Calculations with HSE06+BSE in VASP are used to find the strain along [100] under uniaxial stress that gives HfGeO4 (I4_1/a) an energy of the first bright exciton of 5.90 eV, with a tolerance of 0.01 eV. All structures used here had previously been relaxed with r2SCAN. Runs are available at -1.2, 0, +1.2 and +2.4 % and at no intermediate or further settings.

The run at +1.2 % is the first and gives 5.79 eV.

Too low a value was obtained. With only one run the direction is unknown, so a second one is done at +2.4 %. It gives 5.67 eV.

A straight line through the last two runs reaches the target at about +0.1 %. The nearest available setting is 0 %, which gives 5.88 eV.

Continuing in the same direction to -1.2 % gives 5.90 eV, as the previous step was too short.

This meets the target within the tolerance. The search stops here, with four runs made in total.